Target: a density of 6.35 g/cm³ for Tl3AsS3 (R3m), within 0.03 g/cm³, to be reached by adjusting the share of S replaced by Se. Runs use PBE in the unnamed code. Possible settings: 0, 33.3, 66.7 and 100 % only.

A first calculation at 100 % yields 6.98 g/cm³. First run at an end of the range: too high. Remaining settings all lie on one side, and 33.3 % is next, with 6.55 g/cm³. The last two runs give a linear estimate of about 2 %. Nearest available: 0 %, with 6.36 g/cm³. Target reached within the tolerance after three runs, so no further runs are needed.